The question addressed here is the strain along [111] under uniaxial stress needed for the volume per atom of SnSb (rock salt) to reach 29.747 Å³ within 0.010 Å³. It is answered by PBE calculations run in VASP 6.6.1. Calculations are available only at -2, -1, 0, +1 and +2 %.

The first run, at 0 %, gives 29.641 Å³. So far the value is too low. It is known that stretching a crystal usually gives it more volume. The next run accordingly used +1 % and obtained 29.704 Å³. A straight line through the previous two results crosses the target at about +1.7 %. Taking the nearest available setting, +2 %, yields 29.753 Å³. This lies within the tolerance, and the search ends after three runs.